# Tuning the strain along [0001] under uniaxial stress to reach a chosen density in AlBiO3 (R3c)

Which strain along [0001] under uniaxial stress brings the density of AlBiO3 (R3c) to 8.532 g/cm³? We accept anything within 0.020 g/cm³. To find out, we run PBEsol in Quantum ESPRESSO 7.5. There are runs at -2.4, -1.2, 0, +1.2 and +2.4 %. Those are the only settings we can use.

First try: -1.2 %. That gives 8.684 g/cm³.
Right now we are too high. From physics, stretching a crystal usually lowers its density. So the next run should use 0 %. That run gives 8.608 g/cm³.
From a straight line through the last two runs, the target sits at roughly +1.2 %. Running at +1.2 %, the closest option, gives 8.528 g/cm³.
This meets the target 8.532 g/cm³ within the tolerance. No more runs are needed.

Here are all the runs from above, in the order they were made.

| strain (%) | density (g/cm³) |
|---|---|
| -1.2 | 8.684 |
| 0 | 8.608 |
| 1.2 | 8.528 |